The aim of this part is to find the biaxial strain in the (001) plane at which the volume per atom of Zn3SbP (Pmm2) reaches 20.046 Å³, to within 0.040 Å³, using LDA calculations in SIESTA. Only the settings -2.4, -1.2, 0, +1.2 and +2.4 % were available for the runs.

Starting at +1.2 %, the calculation returns 20.303 Å³.

It is known that stretching a crystal usually gives it more volume. As the current value was too high, this pointed towards −1.2 %, and that run returned 19.845 Å³.

According to a straight line through the last two points, the target lies at about −0.1 %. The nearest setting that can be used is 0 %, which gives 20.073 Å³.

As this falls within the allowed deviation from 20.046 Å³, the search stopped here, having taken three runs in total.